Which share of S replaced by Te gives Li3NbS4 (P-43m) a mean nearest-neighbour distance of 2.45 Å? A result within 0.01 Å counts as a hit. Runs are made with PBEsol in GPAW 26.7.0. The runs are limited to 0, 25, 50, 75 and 100 %.

A first run at 100 % gives 2.67 Å. The first run sits at one end of the available settings. Its value is too high. Settings on one side remain to be tried. Next comes 75 %, with a result of 2.46 Å. The result agrees with 2.45 Å within the tolerance. The search ends after two runs.